The aim is to find, among 8 crystals that contain tellurium, one with a bulk modulus of 58.35 GPa to within 1.00 GPa. Each candidate was calculated in turn with r2SCAN+D3(BJ) in the unnamed code.

For each candidate, the formation energy from earlier calculations is as follows:

| candidate | formation energy (eV/atom) |
|---|---|
| SrZrTeO2 (P4/mmm) | -2.446 |
| TeH4CN2 (P2_1/c) | -0.098 |
| Mg4Hg2Te3Se3 (P3m1) | -0.883 |
| Bi4TeSe5 (Cm) | -0.393 |
| NbTeSe (P-3m1) | -0.712 |
| Al4TeSeS2 (P3m1) | -0.782 |
| Bi2TeSe2 (Cm) | -0.369 |
| In2TeSe (R3m) | -0.540 |

Among earlier results for crystals that contain tellurium, those with a higher formation energy mostly have a lower bulk modulus, which guides the choice here.

Starting with In2TeSe, we obtain 23.97 GPa. Too low. A lower formation energy should help, so Mg4Hg2Te3Se3 (-0.883 eV/atom) comes next, giving 44.56 GPa. The result is below the target, so we moved to SrZrTeO2, whose formation energy is lower at -2.446 eV/atom. It gives 94.53 GPa. The closest result was 44.56 GPa, obtained for Mg4Hg2Te3Se3. That is not close enough, as the results and the guiding rule indicate a formation energy between -2.446 eV/atom and -0.883 eV/atom, and no candidate left untried lies in that range. The search therefore closes without a result.